## Looking through crystals that contain oxygen for a set value of elastic constant C13

We have 16 crystals that contain oxygen and want the one whose elastic constant C13 is 59.3 GPa, give or take 4.0 GPa. Using SevenNet-l3i5 in SevenNet 0.13.0, we compute the elastic constant C13 candidate by candidate. Here is the volume per atom for each candidate, taken from earlier calculations.

| candidate | volume per atom (Å³) |
|---|---|
| MgZnGeSnO6 (R3) | 11.07 |
| Ca2TiNbO6 (P4/mmm) | 12.58 |
| ZrTiPb2O6 (P4/mmm) | 13.80 |
| ScGa3O6 (R3) | 10.54 |
| Rb2Zr2O5 (P4/mmm) | 17.35 |
| TlCu3O2 (R-3m) | 16.48 |
| Cs3CuO (P6_3/mmc) | 39.52 |
| Sr2TiGeO6 (P-3m1) | 13.63 |
| CdCu2O3 (P3m1) | 13.46 |
| HfGe2SnO8 (I-4) | 10.69 |
| LaScO3 (R32) | 14.65 |
| MgSc2O4 (R3m) | 12.50 |
| LaYAl2O6 (P4/mmm) | 10.68 |
| CoPdSO (R3m) | 13.24 |
| Sr2SiO4 (I4/mmm) | 12.36 |
| BaSrPb2O6 (P4/mmm) | 16.17 |

The choice is guided by earlier results for crystals that contain oxygen, in which those with a larger volume per atom mostly have a lower elastic constant C13.

First up is ScGa3O6, with an elastic constant C13 of 110.3 GPa. Above the target, so we choose TlCu3O2, whose volume per atom of 16.48 Å³ is larger, and obtain 43.0 GPa. By a linear estimate, the target should sit at a volume per atom near 15.04 Å³. So we try LaScO3, whose volume per atom of 14.65 Å³ is closest, and obtain 83.9 GPa. Drawing a straight line through the two latest results, we expect the target near a volume per atom of 15.75 Å³. We take BaSrPb2O6 (16.17 Å³) and get 57.0 GPa. This crystal meets the target, and we stop after four runs.